Which of 13 crystals that contain silicon has a density of 4.95 g/cm³, to within 0.10 g/cm³? To answer this, the density is calculated for individual candidates in turn, using rev-vdW-DF2 in VASP.

Known values of the mean atomic mass for the candidates are as follows.

```
candidate          mean atomic mass (u)
MgGa2SiO6 (P-6m2)                    29
Ti2VWSi8 (C222)                      46
Nb2Si3GeC4 (R3m)                     39
MoSiN2Cl4 (Amm2)                     37
TiSi2SnC2 (P3m1)                     41
PtSi (Pnma)                         112
Ti7SiC8 (P3m1)                       29
CdSiO2 (P-6m2)                       43
SiSeS (Pccm)                         46
SiSnPbC (Pmm2)                       92
CuSiO3 (Pmma)                        28
SiGeAsP (R3m)                        52
SiPbS2F2 (Pmn2_1)                    56
```

The selection relies on a trend seen in earlier results for crystals that contain silicon: those with a higher mean atomic mass mostly have a higher density. For Ti2VWSi8, the first candidate, the calculated density is 5.66 g/cm³. With the result too high, a candidate with a lower mean atomic mass is selected, namely Nb2Si3GeC4 at 39 u. It yields 4.98 g/cm³. This crystal meets the target of 4.95 g/cm³ within the tolerance and is the one sought.